Here we have 11 crystals that contain indium, and we want the one whose maximum zone-centre phonon frequency without LO shift is 611.3 cm⁻¹, within 20.0 cm⁻¹. We'll compute maximum zone-centre phonon frequency without LO shift candidate by candidate with r2SCAN in VASP 6.6.1.

For each candidate, the mean nearest-neighbour distance is already known from earlier calculations, as shown in the table.

| candidate | structure | mean nearest-neighbour distance (Å) |
|---|---|---|
| Al2InBi3 | P3m1 | 2.788 |
| In3BAs2P2 | Pmm2 | 2.323 |
| AlInCO | P6_3mc | 1.974 |
| InNiSb | half-Heusler | 2.695 |
| InAgS2 | I-42d | 2.500 |
| InAgSe2 | I-42d | 2.621 |
| InCuPt2 | P4/mmm | 2.768 |
| HfInFeCo | F-43m | 2.673 |
| In3SbP2 | I-4m2 | 2.621 |
| InBP2 | P-4m2 | 2.223 |
| GaIn2SbAs2 | P3m1 | 2.583 |

Earlier results for crystals that contain indium show that those with a larger mean nearest-neighbour distance mostly have a lower maximum zone-centre phonon frequency without LO shift. We can use that to guide the choice.

Starting with GaIn2SbAs2, the result is 243.7 cm⁻¹. Too low. Next is InBP2, whose mean nearest-neighbour distance is smaller at 2.223 Å, and it gives 645.4 cm⁻¹. The linear estimate from the last two results says mean nearest-neighbour distance should be about 2.254 Å. We take In3BAs2P2, with 2.323 Å, the closest left, and get 584.7 cm⁻¹. So here's where we ended up after three runs. Going by the results and the rule we searched with, the crystal we want should have a mean nearest-neighbour distance between 2.223 Å and 2.323 Å. None of the candidates we haven't tried falls in that window, though. The closest we got was In3BAs2P2, at 584.7 cm⁻¹.